The density of 11 crystals that contain hafnium is calculated one candidate after another with PBEsol in VASP, until one is within 0.200 g/cm³ of 4.978 g/cm³. The following table gives the known mean atomic mass of every candidate.

| candidate | structure | mean atomic mass (u) |
|---|---|---|
| HfSnPb2O6 | P4/m | 80.76 |
| HfWN2 | P-6m2 | 97.59 |
| KHf2InO6 | P4/mmm | 60.69 |
| HfTiO4 | P4/mmm | 48.39 |
| Y2HfTiO7 | Cm | 46.92 |
| Zr3Hf3C2N4 | Pm | 74.10 |
| HfMoO5 | C2/m | 50.63 |
| Hf2ZnCuSi4 | P-4m2 | 74.78 |
| Zr2HfN3 | Cmcm | 67.16 |
| Hf2TiSnO8 | P3m1 | 54.30 |
| Zr3HfS8 | Pm | 59.05 |

The choice was guided by earlier results for crystals that contain hafnium, in which a higher mean atomic mass mostly comes with a higher density.

Hf2TiSnO8 is calculated first. Its density is 3.212 g/cm³.

The value is below the target, and KHf2InO6, with a higher mean atomic mass of 60.69 u, is tried next. It gives 7.547 g/cm³.

From the last two results, a linear estimate gives roughly 56.90 u for the mean atomic mass. The candidate left that comes nearest is Zr3HfS8 (59.05 u). It gives 4.998 g/cm³.

The search ends here, as this crystal fits the target. In total, three runs were made.